## Finding the biaxial strain in the (001) plane that gives NaLaZr2O6 (I-42m) a desired mean nearest-neighbour distance

At which biaxial strain in the (001) plane does the mean nearest-neighbour distance of NaLaZr2O6 (I-42m) come to 2.2045 Å, within 0.0020 Å? We settle this by calculations with SevenNet-0 in SevenNet 0.13.0. Calculations are available only at the following settings: -3, -1.5, 0, +1.5 and +3 %.

Starting at +3 %, the result is 2.2171 Å.

With the result too high, we can rely on a simple physical fact: stretching a crystal usually moves its atoms apart. The setting that this suggests next is 0 %, and it gives 2.2048 Å.

The result lies within the tolerance of the target value, so no further runs are needed.